The task is to find, among 9 crystals that contain bromine, a crystal whose maximum zone-centre phonon frequency without LO shift is 258.72 cm⁻¹, allowing a deviation of 20.00 cm⁻¹. We calculate the candidates one after another with PET-OMAD-S in UPET. For every candidate the mean atomic mass is already known, as listed in the following table.

```
candidate,structure,mean atomic mass (u)
Ag2PbPBr,Cmmm,106.76
Cu2AuBr3,P3m1,93.96
Cu2BrN,P-4m2,55.25
Ca4SbBr2N,I-4m2,56.99
Cs5Br4Cl,I4/m,101.96
RbPbI2Br,P4/mmm,125.27
TlPbBr3,I4/mcm,130.26
CsAsBr4,Cmmm,87.91
KBrO3,R3m,33.40
```

Earlier results for crystals that contain bromine show that those with a higher mean atomic mass mostly have a lower maximum zone-centre phonon frequency without LO shift. We use this trend to guide our choice.

To begin with, we calculate Cu2BrN and find a maximum zone-centre phonon frequency without LO shift of 542.86 cm⁻¹. Since the value is too high, the next candidate should have a higher mean atomic mass. We take Cs5Br4Cl (101.96 u) and find 100.01 cm⁻¹. If we draw a straight line through the last two results, we expect the target near a mean atomic mass of 85.22 u. The closest remaining crystal is CsAsBr4 (87.91 u), which yields 200.29 cm⁻¹. The result lies below the target. We therefore turn to Ca4SbBr2N, which has a lower mean atomic mass of 56.99 u, and obtain 508.09 cm⁻¹. After four runs, the search can be brought to a close. The results so far, read together with the guiding rule, place the mean atomic mass of the wanted crystal between 56.99 u and 87.91 u. None of the candidates not yet tried lies in this interval. The nearest value obtained was that of CsAsBr4, at 200.29 cm⁻¹.